Our goal is a band gap of 0.666 eV, within 0.060 eV, and the candidates are 10 crystals that contain gallium. Each is calculated separately with r2SCAN+D3(BJ) using GPAW.

Before the search begins, it helps to recall the mean nearest-neighbour distance of each candidate, which earlier calculations have already provided. These values are given in the following table.

| candidate | structure | mean nearest-neighbour distance (Å) |
|---|---|---|
| Ga2SiSe | I-42d | 2.425 |
| GaIn2Se2S2 | P3m1 | 2.486 |
| GaSe | P-6m2 | 2.445 |
| Ga2CS | R3m | 2.076 |
| AlGa2Sb3 | I-4m2 | 2.643 |
| Ga3AlAs4 | P3m1 | 2.446 |
| GaBiTeSe2 | P3m1 | 2.797 |
| GaAlAs2 | P4/mmm | 2.635 |
| Al3Ga5Se8 | P3m1 | 2.450 |
| GaSe | C2/m | 2.453 |

Among crystals that contain gallium, a larger mean nearest-neighbour distance has mostly gone together with a smaller band gap in earlier results, and the search uses this to decide which candidate to try. Taking GaSe (C2/m) first, we obtain 1.072 eV. Because the last value is too high, the next candidate should have a larger mean nearest-neighbour distance. AlGa2Sb3, at 2.643 Å, is chosen and yields 0.894 eV. Since the value lies above the target, we turn to a crystal with a larger mean nearest-neighbour distance, namely GaBiTeSe2 with 2.797 Å, and obtain 0.000 eV. At this point the search comes to an end without finding the crystal it was after. Both the guiding rule and the earlier results indicate a mean nearest-neighbour distance between 2.643 Å and 2.797 Å, but among the candidates not yet tried there is none whose mean nearest-neighbour distance lies between these bounds. The closest of the computed values was that of AlGa2Sb3, namely 0.894 eV.